Using r2SCAN in VASP 6.6.1, the biaxial strain in the (111) plane was adjusted from run to run to bring the density of CdTe (zinc blende) to 5.523 g/cm³, within 0.010 g/cm³. The available settings are limited to -1, 0, +1 and +2 %.

At +1 %, the starting point, the result is 5.586 g/cm³. It is known that stretching a crystal usually lowers its density. As the value at this point was too high, +2 % was chosen next and returned 5.520 g/cm³. The result falls within the tolerance, which completes the search.